# Si8SnC (R3m): finding the pressure that gives the wanted mean nearest-neighbour distance

Using LDA in CP2K, I searched for the pressure at which Si8SnC (R3m) has a mean nearest-neighbour distance of 2.167 Å, to within 0.003 Å. The available runs cover 0, 3, 6 and 9 GPa and nothing in between.

The first run, at 6 GPa, gives 2.183 Å. At this point the value was too high, and it is known that pressure usually brings the atoms closer together. Following that, I tried 9 GPa, which gave 2.166 Å. That is close enough, so no further runs were needed. Between the runs, the interpolated setting for exactly 2.167 Å is about 8.82 GPa.